There are 10 candidates, all of them crystals of space group P-6m2 that contain silver. We want one with an elastic constant C13 of 76 GPa, accurate to 3 GPa. The calculations use PBEsol, run in the unnamed plane-wave code.

Before starting, we collect the volume per atom of each candidate. These results come from earlier calculations and appear in the table below.

```
candidate  volume per atom (Å³)
In2Ni3Ag                   16.3
TiTaAg2                    16.8
NiAg3                      15.1
TiAl2Ag                    16.1
Ba2Ag2BiP                  28.7
CoCu2Ag                    12.6
TiAgPt2                    15.5
Ba2Ag2AsP                  25.9
La6InAg                    29.7
Ba2Ag2SbP                  27.8
```

Earlier results give us a guide for crystals of space group P-6m2 that contain silver. In them, the volume per atom and the elastic constant C13 mostly move in opposite directions. So a larger volume per atom points to a lower elastic constant C13.

The search begins with CoCu2Ag, which gives 99 GPa. This is too high. So we choose a crystal with a larger volume per atom: TiTaAg2, with 16.8 Å³. It gives 76 GPa. The tolerance is met. We have found the crystal after two runs.